Crystals of three elements: which one has the wanted transverse speed of sound

We look for a transverse speed of sound of 2.09 km/s, within 0.10 km/s, among 12 crystals of three elements. One crystal is calculated at a time. The method is PET-MAD-S 1.6, and the program is UPET 0.3.1.

The mean atomic masses of all candidates are known in advance. They are shown below.

| candidate | structure | mean atomic mass (u) |
|---|---|---|
| Zr4TiC5 | C2/m | 47.3 |
| La2BiTe | I4_1/amd | 153.6 |
| YCuS2 | I-42d | 54.1 |
| Zr2MoN3 | P-3m1 | 53.4 |
| ZnAl4Pd | R-3m | 46.6 |
| Pd6Si2Ge | P-6 | 85.3 |
| GaB5P6 | P31m | 25.8 |
| TiNb5N6 | R32 | 49.7 |
| GaInAs2 | P3m1 | 83.6 |
| Al2PN | P3m1 | 24.7 |
| BaTiS4 | C2/c | 52.2 |
| Ga5AsN4 | Cm | 48.0 |

For crystals of three elements, earlier data link mean atomic mass and transverse speed of sound in opposite directions. A higher mean atomic mass mostly comes with a lower transverse speed of sound. The search follows this link.

Candidate one is TiNb5N6. Its calculated transverse speed of sound is 4.91 km/s. This is too high. So a crystal with a higher mean atomic mass is next: Pd6Si2Ge, with 85.3 u. It gives 2.06 km/s. This crystal meets the target. No further candidates were checked.